At what strain along [100] under uniaxial stress does the volume per atom of BeO (P4_2/mnm) reach 7.05 Å³, within 0.01 Å³? We answer this with HSE06 calculations in VASP. The settings open to us are limited to -3, -2, -1 and 0 %.

At −2 % the result is 7.02 Å³.
The current value is too low. As stretching a crystal usually gives it more volume, 0 % is the sensible next step, and it gives 7.09 Å³.
From the last two runs, a linear estimate gives roughly −1.1 %. The run at −1 %, the closest available, yields 7.05 Å³.
That meets the tolerance, and the search finishes after three runs.

The full sequence of runs is set out below in the order in which they were made.

```
strain (%)  volume per atom (Å³)
−2                          7.02
0                           7.09
−1                          7.05
```